At which biaxial strain in the (001) plane does the mean nearest-neighbour distance of CuSbSe2 (Pnma) come to 2.491 Å, within 0.002 Å? The question was answered with MACE-MPA-0 calculations carried out in MACE. Runs are available at -1.5, 0, +1.5 and +3 % and at no other settings, which means the setting in question can only be one of these.

At 0 %, the first value obtained is 2.480 Å.

It is known that stretching a crystal usually moves its atoms apart. With the current value too low, this pointed the search toward +1.5 %, and the run there gave 2.492 Å. This lies within the tolerance, so the search ends here after two runs.